For ZnCd2S3 (C2), the biaxial strain in the (001) plane is adjusted until the calculated band gap lies within 0.001 eV of 1.244 eV. All runs use PBEsol in GPAW. Only the settings -1, 0, +1 and +2 % can be computed.

At 0 % the calculation yields 1.242 eV.
The value falls short of the target, and the direction of the dependence is not yet known. A second run at +2 % gives 1.099 eV.
Wrong direction. Next run at -1 %, on the opposite side: 1.244 eV.
With this result the target of 1.244 eV is reached within the tolerance, and the search stops.